# Finding the biaxial strain in the (001) plane that gives ZrAlCN (P4/mmm) a target maximum zone-centre phonon frequency without LO shift

Which biaxial strain in the (001) plane gives ZrAlCN (P4/mmm) a maximum zone-centre phonon frequency without LO shift of 595.7 cm⁻¹, to within 1.0 cm⁻¹? Runs with PBE in CP2K 2026.2 settle the question. Only the settings -1.5, -0.75, 0, +0.75 and +1.5 % are available for runs.

The first run, at 0 %, gives 589.6 cm⁻¹. Too low, and with only one point you cannot tell the direction. The next run, at +1.5 %, gives 601.9 cm⁻¹. A straight line through the last two runs reaches the target at about +0.74 %. The nearest available setting is +0.75 %, which gives 596.0 cm⁻¹. That meets the target within the tolerance. The search ends here, after three runs.